Among 10 crystals that contain calcium, the aim is to find a crystal with a minimum direct gap of 6.8 eV, within 0.2 eV. The calculations use PW91 in GPAW and treat one candidate at a time. Earlier calculations give the following formation energy for each of the candidates.

```json
[
  {"candidate": "CaPdBr6", "structure": "R-3", "formation energy (eV/atom)": -0.95},
  {"candidate": "SrCaF4", "structure": "R-3m", "formation energy (eV/atom)": -3.95},
  {"candidate": "Ca2InAgO4", "structure": "P4/mmm", "formation energy (eV/atom)": -1.70},
  {"candidate": "CaF2", "structure": "P4/mmm", "formation energy (eV/atom)": -3.72},
  {"candidate": "CaMgS2", "structure": "R-3m", "formation energy (eV/atom)": -1.83},
  {"candidate": "CaPdCl6", "structure": "R-3", "formation energy (eV/atom)": -1.13},
  {"candidate": "CaPdF6", "structure": "R-3", "formation energy (eV/atom)": -2.32},
  {"candidate": "CaF2", "structure": "rutile", "formation energy (eV/atom)": -3.92},
  {"candidate": "CaF2", "structure": "Pnma", "formation energy (eV/atom)": -3.90},
  {"candidate": "CaF2", "structure": "Pmc2_1", "formation energy (eV/atom)": -3.77}
]
```

Since earlier results for crystals that contain calcium show that those with a higher formation energy mostly have a smaller minimum direct gap, the formation energy of each candidate offered a guide to where its minimum direct gap would lie. For the first candidate, Ca2InAgO4, the calculated minimum direct gap is 1.8 eV. This is too low, so a crystal with a lower formation energy is next: SrCaF4, whose formation energy is −3.95 eV/atom. It gives 7.1 eV. The last two results, joined by a straight line, point to a formation energy of about −3.82 eV/atom. Running CaF2 (Pmc2_1) (−3.77 eV/atom), the nearest remaining, gives 6.7 eV. This is the crystal sought, since its result meets the target of 6.8 eV.